Dependence of the width of the top valence band of SrO (rock salt) on isotropic strain

The aim is to find the isotropic strain at which SrO (rock salt) has a width of the top valence band of 1.01 eV within 0.01 eV, using PBE calculations in the unnamed code. Runs are available only at 0, +0.5, +1 and +2 %.

The first run, at 0 %, gives 1.05 eV. The first result, obtained at the outermost setting, exceeds the target. All remaining settings therefore lie in one direction, and the next run, with +1 %, gives 1.00 eV. The result matches the target of 1.01 eV within the tolerance, so the search stops after two runs. Linear interpolation between the runs places the exact value of 1.01 eV at about +0.800 %.